Calculations with PBE, carried out in VASP, were used to determine the biaxial strain in the (001) plane at which the band gap of Si3N4 (I-43d) equals 3.83 eV within 0.02 eV. Results exist for the settings 0, +1, +2 and +3 % only. Intermediate settings were not computed.

At 0 %, the initial calculation yields 4.03 eV. A value that is too high at the outermost setting leaves only one direction open. This was the outcome of the first run, and the search continued with +1 %, which gave 3.98 eV. The previous step approached the target without reaching it. A run further on, at +2 %, yields 3.89 eV. From the last two points, a linear estimate puts the target at roughly +2.7 %. The nearest setting is +3 %, where the result is 3.79 eV. For this entry no available setting is accepted. The target, 3.83 eV, falls between the results at +2 % and +3 %, two neighbouring settings, and neither is within the tolerance. The closest value, 3.79 eV, comes from +3 %. On a straight line between the two results the target corresponds to about +2.6 %.